Target: a volume per atom of 16.777 Å³ for GaW3 (Pm-3n), within 0.080 Å³. Parameter: share of W replaced by Nb. Method: PBEsol in VASP 6.6.1. Permitted settings for the runs: 0, 16.7, 50, 83.3 and 100 %.

Run 1 at 0 % gives 15.173 Å³. Starting from an end setting gave a result that is too low. The search therefore proceeds in the one direction left open, to 50 %, where the result is 15.909 Å³. Direction correct, step insufficient. The next run at 83.3 % gives 16.453 Å³. The last step went in the right direction but not far enough, so the next run is at 100 %. It gives 16.741 Å³. This is within the tolerance, and the search ends.